**Which pressure gives MgZnPbS3 (Imm2) the wanted lattice parameter c**

At which pressure does the lattice parameter c of MgZnPbS3 (Imm2) reach 11.38 Å, within 0.01 Å? We answer this with PBE calculations in Quantum ESPRESSO 7.5. Only the settings 0, 2, 4 and 6 GPa are available for runs.

A first run at 0 GPa returns 11.59 Å. The current result is too high, and pressure usually shortens the lattice parameters. The next run therefore uses 2 GPa and yields 11.47 Å. A straight line through the two latest results meets the target near 3.5 GPa, so the next run uses 4 GPa and returns 11.38 Å. The target of 11.38 Å is met within the tolerance, so no further run is needed.